The search covers 12 crystals that contain silicon, looking for a mean nearest-neighbour distance of 1.850 Å within 0.030 Å, and each candidate is calculated individually with MACE-MPA-0 in MACE. The mean atomic mass, known beforehand for all candidates, is given in the table below.

\begin{tabular}{lrr}
\hline
candidate & structure & mean atomic mass (u) \\
\hline
SiSn & Pmma & 73.4 \\
Si7C5 & P3m1 & 21.4 \\
LuPd2Si2 & I4/mmm & 88.8 \\
Si7C & R3 & 26.1 \\
CdCu2SiTe4 & I-42m & 97.2 \\
Co2SiO4 & spinel & 30.0 \\
WSiGe & Pmmn & 94.9 \\
CoIrSi2 & Pmc2\_1 & 76.8 \\
HfSi2N4 & I-42d & 41.5 \\
W3MoSi6Ge2 & Pm & 80.1 \\
SrSi & Cmcm & 57.9 \\
ZrHfSi2O8 & P-4m2 & 37.8 \\
\hline
\end{tabular}

In earlier results for crystals that contain silicon, those with a higher mean atomic mass have mostly had a larger mean nearest-neighbour distance as well, and this guides the choice here.

1. WSiGe was calculated first and gives a mean nearest-neighbour distance of 2.629 Å.
2. Being too high, this calls for a candidate with a mean atomic mass that is lower. ZrHfSi2O8, at 37.8 u, gives 1.870 Å.

This is the crystal we were looking for, so the search stops here.